### Finding the pressure that gives Nb (bcc) the density we want

The question here is simple: which pressure gives Nb (bcc) a density of 8.824 g/cm³, to within 0.030 g/cm³? We answer it step by step with EAM calculations in LAMMPS 22 Jul 2025. Only the following settings are available for the runs: 0, 3, 6, 9 and 12 GPa.

A first run at 0 GPa returns 8.524 g/cm³. So far the value is too low. Since pressure raises the density, the next setting to try is 3 GPa, which gives 8.680 g/cm³. A linear estimate from the last two runs points to about 5.8 GPa. The nearest setting we can use is 6 GPa, and it gives 8.825 g/cm³. That is close enough to the target of 8.824 g/cm³, and we can stop.